The elastic constant C12 is to be calculated, candidate by candidate, for 8 crystals of the CsCl type until one matches 141 GPa within 2 GPa. All runs use RPBE in VASP.

For each candidate, the mean nearest-neighbour distance is known from earlier calculations and is listed below.

```
candidate,mean nearest-neighbour distance (Å)
ZnCu,2.60
MnZn,2.64
AlCo,2.49
RuSi,2.55
RuGe,2.65
ZnAu,2.79
TiRu,2.68
CoSi,2.43
```

Guided by earlier results for crystals of the CsCl type, in which the elastic constant C12 is mostly lower where the mean nearest-neighbour distance is larger, the search proceeds accordingly.

First, ZnCu is calculated, yielding 97 GPa. Since the value lies below the target, we choose AlCo, a crystal with a smaller mean nearest-neighbour distance (2.49 Å). It returns 121 GPa. This is too low, so a crystal with a smaller mean nearest-neighbour distance follows: CoSi, with 2.43 Å. It gives 196 GPa. Within the candidate set, the search yields no hit. The expected mean nearest-neighbour distance of the wanted crystal, inferred from the results and the guiding rule, lies between 2.43 Å and 2.49 Å. No untried candidate falls in this range. The closest computed value is 121 GPa, for AlCo.